This search covers 14 films with (010) faces. We seek an electron affinity of 2.563 eV within 0.100 eV. Each candidate is calculated in turn with PBE0@PBE in GPAW 26.7.0. All geometries had been optimized with PBE before this work. For each candidate, the band gap is known from earlier calculations. The values are as follows.

\begin{tabular}{lrrr}
\hline
candidate & crystal structure & film & band gap (eV) \\
\hline
Si2GeN4(010) & P2\_1/m & 6.0 Å & 3.56 \\
Al2Ga2InAs5(010) & Cm & 8.2 Å & 2.47 \\
Ge2SnN4(010) & P2\_1/m & 8.1 Å & 1.82 \\
LaYO3(010) & P2\_1/m & 3.8 Å & 5.31 \\
AlGa2P2N(010) & Cm & 5.5 Å & 2.32 \\
ZnCd2Te2S(010) & Cm & 8.8 Å & 3.05 \\
Mg2CdO3(010) & Immm & 6.7 Å & 3.95 \\
Li2AgBr3(010) & C2/m & 18.0 Å & 4.56 \\
Al3BP4(010) & Cm & 3.7 Å & 3.25 \\
Na2Te(010) & Pnma & 4.8 Å & 3.12 \\
Pb5SeS4(010) & C2/m & 4.3 Å & 3.11 \\
Cd4SeS3(010) & Cm & 6.4 Å & 3.48 \\
Zn2CdSe3(010) & Imm2 & 18.7 Å & 2.69 \\
GeSnO4(010) & P2\_1/c & 5.0 Å & 3.43 \\
\hline
\end{tabular}

Among films with (010) faces, those with a larger band gap mostly have a smaller electron affinity, according to earlier results. The search uses this trend.

A first calculation, for Al2Ga2InAs5(010), gives 3.412 eV. Too high, so a crystal with a larger band gap is tried: ZnCd2Te2S(010), at 3.05 eV, which gives 3.401 eV. Since the value is too high, we try Si2GeN4(010). Its band gap of 3.56 eV is larger. The result is 3.849 eV. Si2GeN4(010) breaks the rule of thumb. Its result lies further from the target. Other factors besides band gap matter. The search continues. Since the value is too high, we try Mg2CdO3(010). Its band gap of 3.95 eV is larger. The result is 2.680 eV. Since the value is too high, we try Li2AgBr3(010). Its band gap of 4.56 eV is larger. The result is 2.633 eV. This is the crystal sought. In total, five runs were made.